**Searching films that contain gallium for a chosen ionisation energy**

We have 8 films that contain gallium and want one whose ionisation energy is 4.770 eV, give or take 0.020 eV. The ionisation energy is calculated with VASP 6.6.1 at the PBE level, one crystal at a time. Here is the mean nearest-neighbour distance of each candidate, as found in earlier calculations.

```
candidate          crystal structure    film  mean nearest-neighbour distance (Å)
AlGaIn2Sb4(11-20)                R3m  11.4 Å                               2.7459
GaIn2Sb3(010)                   Imm2  13.8 Å                               2.7633
Ga2Ge2O7(001)                   C2/c   9.3 Å                               1.7784
Al3GaPN3(11-20)                 P3m1   8.2 Å                               1.9283
Ga5Sb2As3(100)                    C2   9.4 Å                               2.5589
GaIn2SbAs2(010)                 Imm2  19.6 Å                               2.5918
Ga5Sb3As2(11-20)                 R3m   6.4 Å                               2.5818
AlGa2Sb2As(100)                 Imm2   4.3 Å                               2.5481
```

In earlier results for films that contain gallium, the mean nearest-neighbour distance and the ionisation energy mostly move in opposite directions, with a larger mean nearest-neighbour distance going with a lower ionisation energy. This tells us which candidate to pick.

1. The first candidate is GaIn2Sb3(010). Its ionisation energy comes out as 4.432 eV.
2. Too low. Following the rule of thumb, we move to a smaller mean nearest-neighbour distance and try GaIn2SbAs2(010) (2.5918 Å), which gives 4.543 eV.
3. That is too low, so we pick a crystal with a smaller mean nearest-neighbour distance: AlGa2Sb2As(100), whose mean nearest-neighbour distance is 2.5481 Å. It gives 4.909 eV.
4. Since the value is too high, we look for a larger mean nearest-neighbour distance. Ga5Sb3As2(11-20) has 2.5818 Å, and its result is 4.758 eV.

That falls within the tolerance, so the search among the crystals is complete.